This search asks which strain along [111] under uniaxial stress gives AlFeCo2 (Heusler) a uniaxial stress of 3.053 GPa, with a tolerance of 0.600 GPa. The answer comes from a series of calculations with r2SCAN in the unnamed plane-wave code. Only -1.5, -0.75, +0.75 and +1.5 % are available as settings for the runs, and any answer must be chosen from among them.

At -1.5 %, the starting point of the search, the result is -6.081 GPa. Since the result so far is too low and since more stretching needs more tensile stress, the sensible next step is -0.75 %. Running it gives -2.922 GPa.

The last two runs define a straight line that crosses the target at around +0.67 %. At +0.75 %, the closest setting to that, the result is 2.725 GPa. That result is close enough to the target, 3.053 GPa, and the search ends after three runs.